**Searching crystals of three elements for a wanted shear modulus**

Which of 11 crystals of three elements has a shear modulus of 22.2 GPa, within 3.0 GPa? I calculated the shear modulus for one candidate at a time, using rigid-ion Morse in LAMMPS.

For each candidate, the volume per atom is known from previous calculations:

```
candidate         structure  volume per atom (Å³)
Al2SiO5                C2/c                 8.487
SrSnO3     cubic perovskite                13.464
MgZn4O5                 R3m                11.743
Mg3ZnO4               P-43m                12.002
MgZr2O5                Cmcm                13.813
BaGeO3     cubic perovskite                12.009
CaZn2O3              I4/mmm                10.971
SrGeO3     cubic perovskite                11.218
TiSiO4                 Fmmm                20.762
CoNi5O6               P-3m1                 9.249
CaZrO3                 Imma                13.193
```

For crystals of three elements, earlier results show a lower shear modulus mostly in those with a larger volume per atom. The search follows this. The first candidate is Mg3ZnO4, with a shear modulus of 31.8 GPa. Too high. I moved to a larger volume per atom with CaZrO3 (13.193 Å³), which gives 94.5 GPa. Contrary to expectation from volume per atom, the result for CaZrO3 lies further from the target. The search continues with another candidate. Since the value is too high, the next choice is TiSiO4, whose volume per atom is larger at 20.762 Å³. The result is 23.2 GPa. This is the crystal I was looking for, so the search ends here.